Among 12 crystals of two elements, we look for one whose density comes to 9.07 g/cm³ within 0.30 g/cm³, calculating the density with PBEsol in VASP for one candidate after another. The table below lists the mean atomic mass, already known, for each of the candidates.

| candidate | structure | mean atomic mass (u) |
|---|---|---|
| Au3Se2 | P-42_1m | 149.77 |
| ZnCu6 | R-3m | 63.81 |
| Re3N | P-6m2 | 143.16 |
| NbN | wurtzite | 53.46 |
| NbRu | Cmmm | 96.99 |
| LiTi2 | P6_3/mmc | 34.22 |
| Al6In | C2/m | 39.53 |
| CaSb2 | Cmcm | 94.53 |
| CoNi | P4/nmm | 58.81 |
| Cu3Sb | Fm-3m | 78.10 |
| Rh3Mo2 | P-3m1 | 100.13 |
| ZrTe | WC type | 109.41 |

Among crystals of two elements, a higher mean atomic mass has mostly gone together with a higher density in earlier results. The search makes use of this tendency. For the first candidate, NbRu, the density is found to be 10.45 g/cm³. Since the result exceeds the target, we turn to a lower mean atomic mass and take Cu3Sb, with 78.10 u, which gives 8.96 g/cm³. That agrees with 9.07 g/cm³ within the tolerance, so this crystal is the one we were looking for.